### Which pressure brings Al4GaAsP4 (R3m) to the wanted lattice parameter a

I searched for the pressure at which the lattice parameter a of Al4GaAsP4 (R3m) is 3.8207 Å, give or take 0.0050 Å, using PBEsol in the unnamed code. Keep in mind that the calculations can only be done at 0, 2, 4, 6 and 8 GPa.

I started at 0 GPa, which gave 3.8924 Å. With the current value too high, and given that pressure usually shortens the lattice parameters, the sensible next step was 4 GPa. It produced 3.8359 Å. A straight line through the last two runs reaches the target at about 5.1 GPa. The nearest setting available is 6 GPa, which gave 3.8113 Å. Neither of the adjacent settings 4 GPa and 6 GPa gets within the tolerance, although 3.8207 Å lies between what they give. The best of them is 6 GPa, with 3.8113 Å. By linear interpolation the target would be reached at about 5.2 GPa, which is not one of the available settings.